A target volume per atom among crystals of four elements

Task: pick out, from 15 crystals of four elements, one with a volume per atom of 29.938 Å³ (within 0.800 Å³). The volume per atom comes from PBE runs in GPAW, one crystal per run. We start from the mean atomic mass, which is known for all candidates:

| candidate | structure | mean atomic mass (u) |
|---|---|---|
| Li2LuInI6 | Fm-3m | 106.5 |
| BaLaAlO4 | I4mm | 52.5 |
| AlGaSbAs | P3m1 | 73.3 |
| Na2WSnO6 | R-3 | 44.5 |
| HfTaNb2Si4 | Pmmm | 82.2 |
| Ga2In2Sb3As | Cm | 101.2 |
| TiPd2PtSi4 | Pm | 71.0 |
| MnCoNi2B2 | Fmm2 | 42.1 |
| Na6AgAuO2 | Fm-3m | 47.5 |
| ZnCd3Te2Se2 | P3m1 | 102.0 |
| Na2Bi2TeS3 | Cm | 86.0 |
| AlGaSbAs | Cm | 73.3 |
| Na2MnZnO4 | P-6m2 | 28.8 |
| GeSn2Te2Se | P3m1 | 107.4 |
| Zn4Hg5Te6S3 | P1 | 118.1 |

In crystals of four elements, mean atomic mass and volume per atom mostly move together. Those with a higher mean atomic mass tend to have a larger volume per atom. We choose with this in mind.

First up is TiPd2PtSi4, with a result of 15.290 Å³. That is too low. So we pick a crystal with a higher mean atomic mass: GeSn2Te2Se, whose mean atomic mass is 107.4 u. It gives 29.702 Å³. That is the crystal we wanted. It took two runs.